At what biaxial strain in the (11-20) plane does the mean nearest-neighbour distance of Co2RuSi6 (P-3m1) come to 2.2753 Å, within 0.0010 Å? To answer this, we carried out r2SCAN calculations with the unnamed code. The setting can take only the values -1, 0, +1 and +2 %, and no other values were available for the calculations.

The first run, at 0 %, gives 2.2860 Å.

Our value is too high. We know that stretching a crystal usually moves its atoms apart, so the next setting to try is -1 %, and it yields 2.2753 Å. The result falls within the tolerance, which completes the search after two runs.